## Ga2In3As3P2 (R3m): determination of the pressure required for a specified mean nearest-neighbour distance

The task is to find the pressure at which the mean nearest-neighbour distance of Ga2In3As3P2 (R3m) reaches 2.5033 Å, to within 0.0020 Å. Calculations with rev-vdW-DF2 in CP2K 2026.2 are used to answer it. Runs are limited to 0, 1, 2 and 3 GPa, and no intermediate settings are available.

The first run, at 0 GPa, gives 2.5150 Å.

The result stands too high, and pressure usually brings the atoms closer together. On that basis 1 GPa is chosen next and gives 2.5022 Å.

The value falls within tolerance, which concludes the search after two runs.